Selection of a crystal by Young's modulus among crystals of space group Pm-3m

This section searches 12 crystals of space group Pm-3m for a Young's modulus of 70 GPa, within 9 GPa. Calculations are done individually with Quantum ESPRESSO, using LDA.

Values of volume per atom for each candidate, from earlier calculations, are listed below.

| candidate | volume per atom (Å³) |
|---|---|
| BaPb3Se4 | 29.305 |
| Ba3CdO4 | 18.656 |
| Sc3GaPb | 24.009 |
| Ca4Se3O | 21.979 |
| Sc3PbS4 | 18.757 |
| Sc3AlPb | 24.791 |
| Mg3ZnO4 | 9.115 |
| Sr3SnTe4 | 33.858 |
| Ti4C3N | 9.514 |
| Y4AsP3 | 21.878 |
| SnPb3Te4 | 31.787 |
| Y4As3P | 22.723 |

Earlier results for crystals of space group Pm-3m show that those with a larger volume per atom mostly have a lower Young's modulus. This guides the choice of candidates.

1. The search starts with Y4As3P, which gives 147 GPa.
2. Too high. Moving to a larger volume per atom, the next run is BaPb3Se4 (volume per atom 29.305 Å³), with a result of 68 GPa.

The crystal therefore matches the target, and no further candidates are needed.